# MnSb (NiAs type): reaching a target maximum atomic spin moment by varying the biaxial strain in the (0001) plane

Here I looked for the biaxial strain in the (0001) plane that gives MnSb (NiAs type) a maximum atomic spin moment of 3.179 μB, allowing a deviation of 0.009 μB. All runs used PBE in VASP. Keep in mind that we can only run the calculations at -2, -1, 0, +1 and +2 %, so the answer has to be one of those settings.

Starting at 0 %, the value is 3.234 μB. That is too high, and one run alone does not tell which way to go, so the second run is at +2 %. It gives 3.322 μB. From the last two runs, a linear estimate gives about −1.3 %. Taking the nearest available setting, −1 %, the result is 3.184 μB. That is close enough to 3.179 μB, so no further runs were needed.